The biaxial strain in the (001) plane is sought at which TaW2Mo (P2/m) has a volume per atom of 16.405 Å³, with a tolerance of 0.020 Å³. Calculations with PBEsol in GPAW 26.7.0 decide the question. Only the settings 0, +0.75, +1.5 and +2.25 % can be computed.

Run 1: at 0 %, result 15.996 Å³. Present result: too low. Relevant relation: stretching a crystal usually gives it more volume. Next setting: +1.5 %. Result at +1.5 %: 16.273 Å³.

A straight line through the two most recent runs puts the target at roughly +2.21 %. The next run uses +2.25 %, the closest possible setting, and yields 16.414 Å³. The deviation from 16.405 Å³ is within the tolerance. The search is complete after three runs.